Using PBEsol in VASP 6.6.1, we look for the pressure that brings the lattice parameter c of Cs2GaAgCl6 (P4/mmm) to 10.382 Å, with a tolerance of 0.020 Å. The available settings are limited to 0, 1, 2, 3 and 4 GPa.

The first calculation is done at 2 GPa. It comes out at 10.094 Å. Our current value is too low, and pressure usually shortens the lattice parameters. The search therefore moves to 1 GPa, which gives 10.216 Å. A linear estimate from the last two runs points to about −0.4 GPa. The nearest setting we can use is 0 GPa, and it gives 10.377 Å. That is within the tolerance, so the search ends here.